Among 12 crystals of space group I-4m2, we seek one whose longitudinal speed of sound is 7.6 km/s, to within 0.2 km/s. Each candidate is calculated in turn with r2SCAN, using the unnamed plane-wave code. The mean atomic mass of each candidate is already known and is listed below.

```
candidate  mean atomic mass (u)
Zn5Se2S3                     58
BeCd2Se2S                    71
LuNbSi2O8                    38
MgHg4S5                      99
In5Bi2P3                    108
TiWC                         81
HfNiRuSi2                    79
LaNbSi2O8                    35
VMoC                         53
Ga3As2P                      65
HfTi2TaN4                    64
Zr2HfTiN4                    58
```

The choice is guided by a tendency seen in earlier results for crystals of space group I-4m2: a higher mean atomic mass mostly goes with a lower longitudinal speed of sound.

The first candidate is BeCd2Se2S. Its longitudinal speed of sound comes out as 4.3 km/s.

This is too low, so a crystal with a lower mean atomic mass is taken next: LaNbSi2O8, with a mean atomic mass of 35 u. It gives 7.6 km/s.

The result matches the target of 7.6 km/s within the tolerance, so this is the crystal we were looking for.